### Finding the biaxial strain in the (0001) plane at which MgGaInO4 (R3m) reaches a chosen density

Using VASP with r2SCAN, several runs were made to find the biaxial strain in the (0001) plane at which MgGaInO4 (R3m) has a density of 5.65 g/cm³, allowing a difference of 0.01 g/cm³. No settings other than -1.6, -0.8, 0, +0.8 and +1.6 % can be used in the calculations.

A first run is made at +1.6 %, and it gives 5.46 g/cm³. The current result is too low. From physics it is known that stretching a crystal usually lowers its density. Following this, the next run used 0 % and gave 5.56 g/cm³. A straight line through the last two runs reaches the target at about -1.44 %. The nearest setting available is -1.6 %, which gives 5.65 g/cm³. The result is within the tolerance, so the search is complete after three runs.

The following table gathers every run from this section, listed in the order they were made.

```
strain (%),density (g/cm³)
1.6,5.46
0,5.56
-1.6,5.65
```